# Choice of a crystal among crystals that contain zirconium by formation energy

The task is to find, among 10 crystals that contain zirconium, one with a formation energy of -0.4661 eV/atom within 0.0400 eV/atom. Candidates are calculated one by one with PET-OMat-S in UPET. The mean nearest-neighbour distance of each candidate is known from earlier calculations and is listed below.

\begin{tabular}{lrr}
\hline
candidate & structure & mean nearest-neighbour distance (Å) \\
\hline
ZrRuAs & P-62m & 2.63 \\
Zr2TiMoN4 & P3m1 & 2.23 \\
Zr2Zn5Pd5 & Cm & 2.60 \\
Zr2HfNbSi4 & Pmm2 & 2.69 \\
Zr5Ta3Si8 & Pmm2 & 2.65 \\
ZrPdTe2S2 & P2/m & 2.61 \\
ZrPdSn & half-Heusler & 2.77 \\
ZrNbCu2 & Amm2 & 2.62 \\
Zr3Hf4C3N4 & I4mm & 2.29 \\
ZrTi2CrN4 & P2/m & 2.13 \\
\hline
\end{tabular}

The search is guided by a trend seen in earlier results for crystals that contain zirconium: where the mean nearest-neighbour distance is larger, the formation energy is mostly higher as well. The search starts with ZrPdTe2S2, which gives -0.6045 eV/atom. To raise the result, a crystal with a larger mean nearest-neighbour distance is taken: Zr2HfNbSi4 (2.69 Å). Its result is -0.4775 eV/atom. This is the crystal that was looked for, and the search stops here.